The question was at which strain along [0001] under uniaxial stress the density of ScHf3 (P6_3/mmc) would come to 10.96 g/cm³, with a tolerance of 0.01 g/cm³. Calculations with PET-OMAD-S in UPET were used to answer it. Runs were limited to -1.6, -0.8, 0, +0.8 and +1.6 %, and the answer was sought among these settings only.

The first run, at 0 %, gave 11.04 g/cm³. The result was too high, and it is known that stretching a crystal usually lowers its density. The search therefore moved to +1.6 %, which gave 10.96 g/cm³. That result was close enough to 10.96 g/cm³, so the search stopped after two runs.